Matching a required minimum direct gap among crystals that contain tin

Task: find which of 12 crystals that contain tin has a minimum direct gap of 1.997 eV, within 0.100 eV. Minimum direct gap is calculated one candidate at a time with PBE+D3 in GPAW. Crystal structures were relaxed beforehand with PBE. Mean atomic mass is already known for each candidate:

```
candidate	structure	mean atomic mass (u)
SnO2	Pbcn	50.24
SnS2	I-42d	60.94
Si3SnO8	P2/m	27.58
SnSiO4	C2	35.13
SnC2O6	C222	26.53
Mg4SiSnO8	P2/m	26.57
Si2SnO6	C222	30.10
Cs2SnI6	Fm-3m	127.33
Si2GeSn3Se12	P1	79.59
BaSnP2O8	C2/m	37.16
Ge2SnO6	C222	40.00
Si2GeSn3S12	P1	48.31
```

The choice is guided by earlier results for crystals that contain tin: where the mean atomic mass is higher, the minimum direct gap is mostly smaller.

The search starts with BaSnP2O8: minimum direct gap is 3.802 eV.

Si2GeSn3Se12 follows, chosen for its higher mean atomic mass of 79.59 u. Result: 1.046 eV.

Linear estimate: mean atomic mass near 64.95 u. The nearest remaining candidate, SnS2 at 60.94 u, gives 1.977 eV.

With this result inside the tolerance, this crystal is the answer. The search ends.